Screening crystals that contain cobalt for a target net spin moment per atom

To find which of 15 crystals that contain cobalt reaches a net spin moment per atom of 2.1 μB, to within 0.1 μB, the candidates go through PBE calculations in VASP one at a time. Each candidate's density of states near the Fermi level has been calculated before. The values are as follows.

```
candidate	DOS within 0.2 eV of the Fermi level (states/eV per atom)
Co2CuAg (P3m1)	0.59
FeCoNi2 (F-43m)	1.14
LaCoO3 (cubic perovskite)	0.85
AlCoNiPt (Pmmm)	1.03
Al3Co2Rh (P4/mmm)	0.39
Fe5Co3Pt2 (R-3m)	1.19
FeCo2Ni (I4/mmm)	0.99
TiAl3Co4 (Im-3m)	0.54
Fe2Co3Pt (Cmmm)	0.86
MgFeCo2 (P4/mmm)	0.85
Al3CoNi2 (Cmmm)	0.58
Fe3CoN (R3m)	1.14
AlCdCoRu (P4mm)	1.01
Co9Ag (Amm2)	0.82
CoPtAsI (P3m1)	0.66
```

Among crystals that contain cobalt, a higher density of states near the Fermi level has mostly gone with a larger net spin moment per atom in earlier results, and the search uses this to pick candidates.

Calculated first, Co2CuAg yields a net spin moment per atom of 0.8 μB. The result lies below the target. We move to a crystal with a higher density of states near the Fermi level, AlCoNiPt (1.03 states/eV per atom), and get 0.5 μB. Here the rule of thumb fails: AlCoNiPt takes the result away from the target. Clearly the density of states near the Fermi level is not the whole story, and the search goes on. Since the result is too low, the search turns to Fe5Co3Pt2, whose density of states near the Fermi level is higher at 1.19 states/eV per atom. Its result is 2.1 μB. The value lies within the tolerance, which makes this crystal the answer to the search.